The maximum zone-centre phonon frequency without LO shift of TaNbP2 (Imm2) as a function of biaxial strain in the (001) plane

The question here concerns TaNbP2 (Imm2): for what biaxial strain in the (001) plane is its maximum zone-centre phonon frequency without LO shift equal to 388.58 cm⁻¹, within 0.50 cm⁻¹? I address it with PBE, as implemented in VASP. The available data are limited to the settings -1.6, -0.8, 0, +0.8 and +1.6 %.

At 0 %, the starting point, the result is 391.90 cm⁻¹. Being above the target, this result calls for a second run to establish the direction. At -0.8 % I obtain 394.03 cm⁻¹. The straight line through the previous two results meets the target near +1.25 %. I chose +1.6 % as the closest setting and obtained 386.75 cm⁻¹. Drawing a straight line through the two most recent points, I expect the target at about +1.00 %. The nearest setting I can use is +0.8 %, giving 388.47 cm⁻¹. With this result inside the tolerance, no further runs are needed. The search took four runs.